At which pressure does the maximum atomic spin moment of MnWSb2 (P-3m1) attain 3.079 μB, within a tolerance of 0.030 μB? This question is addressed by PBE calculations in VASP. In the present work, only the settings 0, 1.5, 3, 4.5 and 6 GPa were accessible to calculation.

The search starts at 0 GPa and returns 3.154 μB. A result that is too high at the outermost setting leaves only one direction open. The subsequent run therefore used 3 GPa, for which the value was 2.984 μB. A linear estimate from the last two runs gives about 1.3 GPa. The nearest setting that can be used is 1.5 GPa, yielding 3.059 μB. The result agrees with the target of 3.079 μB within the tolerance, which concludes the search.